Finding the biaxial strain in its plane that gives TaNb2VS8 (single layer) a chosen net spin moment per atom

We asked at which biaxial strain in its plane the net spin moment per atom of TaNb2VS8 (single layer) reaches 0.071 μB, to within 0.004 μB, and answered this with WC calculations in GPAW. The geometries entering these calculations come from a prior relaxation with PBE. Runs could be performed only at -2.4, -1.2, 0, +1.2 and +2.4 %.

We started at 0 %, which gives 0.111 μB.

Because the value is too high and one run gives no direction, we made a second run at −1.2 %. This yields 0.085 μB.

Fitting a straight line to the last two points gives an estimate of about −1.8 %. The next run is at the nearest available setting, −2.4 %, and gives 0.072 μB.

The result falls within the tolerance, which completes the search after three runs.